Screening crystals that contain tantalum for a target Debye temperature

Calculations with PBEsol in the unnamed plane-wave code are run on one candidate at a time to find which of 13 crystals that contain tantalum has a Debye temperature of 438 K, within 10 K. The mean nearest-neighbour distance of each candidate, from earlier calculations, is listed below.

| candidate | mean nearest-neighbour distance (Å) |
|---|---|
| Ta2N (P-31m) | 2.137 |
| Hf2TaSi2 (P4/mbm) | 2.558 |
| HfTaC (R3m) | 2.192 |
| TaNbRuW (F-43m) | 2.740 |
| Ta2WN3 (P-6) | 2.064 |
| TaWGe (I4mm) | 2.742 |
| TaMoSi (Fmmm) | 2.551 |
| ZrTaCu (I4mm) | 2.766 |
| Ta3VCN3 (P3m1) | 2.168 |
| Ta2Al3Pt (P6_3/mmc) | 2.615 |
| SrTaNO2 (Pmc2_1) | 2.081 |
| ZrTaCN (P3m1) | 2.254 |
| ZrHf2TaN4 (P3m1) | 2.220 |

In crystals that contain tantalum, as earlier results show, a lower Debye temperature mostly accompanies a larger mean nearest-neighbour distance. The search uses this as a guide.

1. Starting with ZrTaCu, the calculated Debye temperature is 229 K.
2. That is too low. The next candidate has a smaller mean nearest-neighbour distance: ZrTaCN (2.254 Å), which gives 580 K.
3. The last result is too high, so a crystal with a larger mean nearest-neighbour distance comes next: Ta2Al3Pt, at 2.615 Å. It gives 420 K.
4. Drawing a straight line through the last two points gives a mean nearest-neighbour distance of roughly 2.574 Å. Nearest among the rest is Hf2TaSi2 (2.558 Å), yielding 410 K.
5. Contrary to the rule of thumb, the result for Hf2TaSi2 moves away from the target, so the mean nearest-neighbour distance is only a rough guide. The search continues. As the value is below the target, TaMoSi is chosen next for its smaller mean nearest-neighbour distance of 2.551 Å. It yields 430 K.

This crystal is the one sought, and the search ends.